For WMoSe4 (P-6m2), the aim is to find the biaxial strain in the (0001) plane at which the band gap comes to 0.397 eV, within 0.020 eV, using LDA calculations in FLEUR. Relaxed structures were taken from a prior step with PBE+D3(BJ). Within this work, runs are possible at 0, +1.5, +3 and +4.5 % and at no other settings.

First, 0 % is tried, giving 0.736 eV. A value that is too high at an end of the range leaves just one direction to go. So the search moves to +1.5 %. This run gives 0.715 eV.

Since the last step did not go far enough, +4.5 % comes next, giving 0.393 eV. Here the tolerance is met, and the search stops after three runs in total. Between the runs, interpolation places exactly 0.397 eV at about +4.46 %.

The complete set of runs, arranged in the order in which they were made, is given in the table that follows.

```
strain (%)  band gap (eV)
0                   0.736
1.5                 0.715
4.5                 0.393
```